This section determines the biaxial strain in the (001) plane that gives LaClO (P4/nmm) a volume per atom of 19.677 Å³, within 0.040 Å³, from PBE calculations in VASP. The available settings are limited to -3, -1.5, 0, +1.5 and +3 %.

The first run, at +1.5 %, gives 20.085 Å³. We know that stretching a crystal usually gives it more volume. As the present value is too high, the search continues with −1.5 % and obtains 19.656 Å³. The search therefore ends after two runs, since the result falls within the tolerance.